# ZrTaCo4Si4 (Cmmm): choosing the biaxial strain in the (001) plane to reach a given strain normal to the plane

I searched for the biaxial strain in the (001) plane at which the calculated strain normal to the plane of ZrTaCo4Si4 (Cmmm) equals 0.8 % within 0.1 %. All runs used PBEsol in CP2K. Only a fixed set of settings could be run, namely -1.6, -0.8, +0.8 and +1.6 %.

A first run at -0.8 % resulted in 0.5 %.

It is known that a crystal that is stretched in a plane usually gets thinner across it. Because the current value was too low, this pointed to -1.6 % as the next setting, and the run there gave 1.0 %.

This search found no suitable setting. For the neighbouring settings -1.6 % and -0.8 %, the results lie on either side of 0.8 %, each outside the tolerance. I take -1.6 %, at 1.0 %, as the closest, and linear interpolation suggests about -1.28 %.